### Search over pressure for the change in volume per atom of V2FeAu (P4/mmm)

Question: at which pressure does the change in volume per atom of V2FeAu (P4/mmm) reach -4.27 %, within 0.30 %? The answer is obtained from PET-OMat-S calculations in UPET 0.3.1. Calculations are available only at 4, 8, 12 and 16 GPa.

Starting at 16 GPa, the value obtained is -7.99 %. The value from the first run, taken at the outermost setting, was too low. This left one side of the range open, and 12 GPa was tried next, with the result -6.34 %. A straight line through the last two runs reaches the target at about 7.0 GPa. The nearest available setting is 8 GPa, which gives -4.48 %. This satisfies the tolerance for the target value -4.27 %, and the search ends after three runs.